### Screening of crystals of three elements for minimum direct gap

The task is to identify which of 8 crystals of three elements has a minimum direct gap of 1.6 eV, within 0.1 eV. The minimum direct gap is calculated for one candidate at a time with AM05 in SIESTA. The crystal structures used here had previously been relaxed with rev-vdW-DF2.

The mean atomic masses of the candidates are known beforehand and are tabulated below.

| candidate | structure | mean atomic mass (u) |
|---|---|---|
| Ge2Bi2Te5 | R3m | 133.47 |
| W2Te3Se | P3m1 | 138.24 |
| CrMoO6 | P2_1/m | 30.49 |
| ZnSnO2 | C2/m | 54.02 |
| Sc2Ge2S5 | P-3m1 | 43.94 |
| GeSb2Se4 | R3m | 90.29 |
| ZnSnS2 | R-3m | 62.05 |
| ZnSnS2 | R3m | 62.05 |

For crystals of three elements, earlier results indicate that the minimum direct gap is mostly smaller where the mean atomic mass is higher. This trend is used to select the next candidate. For Ge2Bi2Te5, the first candidate, the calculated minimum direct gap is 0.4 eV. To raise the result, the next crystal has a lower mean atomic mass: CrMoO6, at 30.49 u. Its calculation gives 1.7 eV. The search is therefore complete, with this crystal as the result after two runs.